Among 13 films with (11-20) faces I want to find one with an ionisation energy of 4.82 eV, within 0.08 eV. The ionisation energy is computed with r2SCAN in VASP for one candidate after another. Before these calculations, the structures had been relaxed with another method, namely PBEsol. For each candidate the band gap is already available from earlier calculations. I list them here.

```
candidate,crystal structure,film,band gap (eV)
MoSi3C4(11-20),P3m1,6.2 Å,0.195
MgCdSe2(11-20),R3m,8.5 Å,2.499
GaInSbP(11-20),P3m1,8.4 Å,1.155
InTlS2(11-20),R-3m,7.7 Å,1.323
Al3In2As5(11-20),R3m,8.3 Å,1.414
TiAlN2(11-20),P3m1,6.3 Å,0.668
LaLuCO(11-20),R3m,7.1 Å,0.865
AlSb(11-20),wurtzite,8.7 Å,1.496
LiInO2(11-20),R-3m,9.5 Å,2.021
SrCd2SbP(11-20),–,"9 Å, P at the surface",0.925
Mg3P2(11-20),P-3m1,6.2 Å,1.117
NaBiTe2(11-20),R3m,10.5 Å,1.195
SiSn(11-20),P3m1,"6.4 Å, H-capped",1.680
```

I rely on a pattern seen earlier for films with (11-20) faces: those with a larger band gap mostly show a higher ionisation energy.

For MoSi3C4(11-20), the first candidate, I find 4.69 eV. Since the value lies below the target, I choose a crystal with a larger band gap. This is TiAlN2(11-20) (0.668 eV), which gives 3.60 eV. With TiAlN2(11-20) the value went the wrong way, contrary to the rule of thumb. Clearly the band gap does not decide everything, and the search continues. Since the value lies below the target, I choose a crystal with a larger band gap. This is Al3In2As5(11-20) (1.414 eV), which gives 5.44 eV. A linear estimate from the last two runs gives a band gap of about 1.163 eV. The closest candidate still available is GaInSbP(11-20), at 1.155 eV, and it comes out at 5.02 eV. A straight line through the last two results puts the target at a band gap of about 1.032 eV. Of the crystals left, Mg3P2(11-20) comes nearest, at 1.117 eV, and it gives 4.77 eV. That meets the target 4.82 eV within the tolerance, so the search ends with this crystal.